Calculations with PBEsol+D3(BJ) in GPAW 26.7.0 are carried out on 9 crystals that contain tellurium, one at a time, to find one with a band gap of 0.283 eV, within 0.040 eV. All calculations were performed on structures that had been relaxed beforehand with LDA.

The following table lists the candidates and their known mean atomic mass.

```
candidate           mean atomic mass (u)
Cd6Hg2Te6SeS (R3m)                 122.0
NaLiZn3Te4 (F-43m)                  81.8
GaInAg2Te4 (Fmm2)                  113.8
Na2Zn3Te4 (P-43m)                   83.6
Cd3HgTe3S (R3m)                    119.1
NaLiZn3Te4 (P-43m)                  81.8
Cd6TeSe2S3 (Cm)                     88.0
Li2Zn3Te4 (P-43m)                   80.0
Cd3HgTe3Se (R3m)                   124.9
```

In earlier results for crystals that contain tellurium, those with a higher mean atomic mass have mostly shown a smaller band gap. The search makes use of this relation when selecting candidates.

1. Li2Zn3Te4 is taken as the first candidate. The calculated band gap is 1.529 eV.
2. Since the result exceeds the target, the next candidate should have a higher mean atomic mass. Cd3HgTe3Se, at 124.9 u, is selected and yields 0.235 eV.
3. Fitting a straight line to the last two points gives a mean atomic mass of roughly 123.2 u for the target. Among the candidates left, Cd6Hg2Te6SeS, with 122.0 u, is closest. Its result is 0.238 eV.
4. As the result is too low, a candidate with a lower mean atomic mass is taken next. For Cd3HgTe3S (119.1 u), the calculation gives 0.282 eV.

The value agrees with the target of 0.283 eV within the tolerance, so this crystal is the one being looked for.